This memo records a search for the biaxial strain in the (001) plane at which NbWO5 (Amm2) reaches a density of 6.184 g/cm³, give or take 0.020 g/cm³. All runs use PBEsol in Quantum ESPRESSO. For this check, calculations are possible at -2.4, -1.2, 0, +1.2 and +2.4 % only, and I cannot add intermediate settings.

Starting point: +2.4 %, with a result of 6.109 g/cm³. The value so far is too low. Since stretching a crystal usually lowers its density, I moved to +1.2 %, which gave 6.195 g/cm³. The result is within tolerance of the target, so no further runs are needed. Total: two runs.